Exercise: at which pressure does the mean nearest-neighbour distance of BaS (rock salt) reach 3.097 Å, within 0.006 Å? We answer this with calculations using PBE in VASP 6.6.1. The runs can be done at 0, 2, 4 and 6 GPa. No other settings are possible.

The first run is at 0 GPa. It gives 3.213 Å.
The value so far is too high. We know that pressure usually brings the atoms closer together. So the next setting is 2 GPa, on the side this points to. It gives 3.167 Å.
The last step went the right way, but not far enough. So the next run is at 4 GPa, further on. It gives 3.129 Å.
A straight line through the last two runs reaches the target at about 5.7 GPa. The nearest setting available is 6 GPa. It gives 3.096 Å.
The target of 3.097 Å is reached within the tolerance. The search ends after four runs.